Which pressure gives ZnSiP2 (chalcopyrite) a width of the top valence band of 1.31 eV? A deviation of up to 0.01 eV is accepted. The width of the top valence band is calculated with LDA in the unnamed plane-wave code. Only -2, -1, 0, 0.9, 2.1, 4.5, 9, 15, 22.5 and 30 GPa are open to calculation.

Start at 0 GPa. This gives 1.35 eV.
That is too high. One run does not show which way to go, so we try 4.5 GPa. This gives 1.45 eV.
A linear estimate from the last two points gives about -1.80 GPa. We run the closest available setting, -2 GPa, and get 1.31 eV.
The target is 1.31 eV, and this result lies within the tolerance. We stop here.